**WS2 (P6_3/mmc): the uniaxial strain along x required for a given pressure**

The uniaxial strain along x at which the pressure of WS2 (P6_3/mmc) reaches 1.41 GPa, within 0.20 GPa, was determined by calculations with PBEsol in the unnamed code. Calculations are restricted to the settings -3, -2.4, -1.8, -1.2 and -0.6 %, and no others can be run.

The first run, at -2.4 %, gave 3.03 GPa. So far the value is too high. The next setting, -1.2 %, was picked on the side indicated by the fact that stretching a crystal lowers the pressure in it, and it gave 1.45 GPa. The tolerance is met by this value, so the search was concluded.